You wanted to know what pressure brings the change in volume per atom of Zn2HgSn (F-43m) to -4.89 %, give or take 0.20 %. I ran PBEsol calculations in VASP to find out. The calculations can only be run at 1, 2, 3 and 4 GPa.

Starting at 2 GPa, I obtained -2.98 %. Too high, then, though from one point there's no telling which way to go. I therefore did a second run at 1 GPa, which came out at -1.56 %.

Drawing a straight line through the last two results gives about 3.3 GPa for the target. The closest setting I could use was 3 GPa, and there the result was -4.28 %. That was the right direction but not far enough. Continuing to 4 GPa gave -5.48 %. None of the available settings gets within the tolerance. The target of -4.89 % sits between the results for 3 GPa and 4 GPa, adjacent settings, and the better of them is 4 GPa with -5.48 %. A linear interpolation suggests the target would be reached at about 3.5 GPa.